We want to know at which thickness of a film with (11-20) faces the minimum direct gap of Cd4Te3Se (R3m) reaches 1.128 eV, within 0.040 eV. We answer this with PBE calculations in Quantum ESPRESSO 7.5. Runs are available at 4.6, 6.9, 9.2 and 11.5 Å and at no other settings.

A first calculation at 4.6 Å returns 1.891 eV.
With the first run at a limit of the range and its value too high, the remaining choices all lie on one side. The run at 9.2 Å yields 1.308 eV.
The last step went the right way but not far enough, so the next run is at 11.5 Å, further on. It gives 1.153 eV.
With this result inside the tolerance, we stop after three runs.